Goal: find the biaxial strain in the (10-10) plane at which the volume per atom of CdHgS2 (P3m1) reaches 26.262 Å³, within 0.020 Å³. Calculations with PET-MAD-S 1.6 in UPET 0.3.1 answer this. The settings open to us are limited to 0, +0.8, +1.6 and +2.4 %.

A first calculation at 0 % yields 25.779 Å³. Next run: +0.8 %, chosen because the value is too low and stretching a crystal usually gives it more volume. It gives 25.945 Å³. A straight line through the last two runs reaches the target at about +2.33 %. The nearest available setting is +2.4 %, which gives 26.269 Å³. Target reached within the tolerance after three runs, so no further runs are needed.